We look for the thickness of a film with (110) faces at which TiN (rock salt) has a mean nearest-neighbour distance of 2.061 Å, within 0.002 Å, and run PBE calculations in VASP to find it. For this question, the data set offers runs at 6, 7.5, 9 and 10.5 Å and nowhere else.

Starting at 6 Å, the calculation gives 2.011 Å. The search opens at the extreme setting, and the result falls short of the target. Settings on one side are all that is left, and the next run, at 7.5 Å, yields 2.029 Å.

The direction is right but the step is too small. A run further on, at 10.5 Å, gives 2.060 Å. This value falls within the tolerance of the target, so the search ends here after three runs.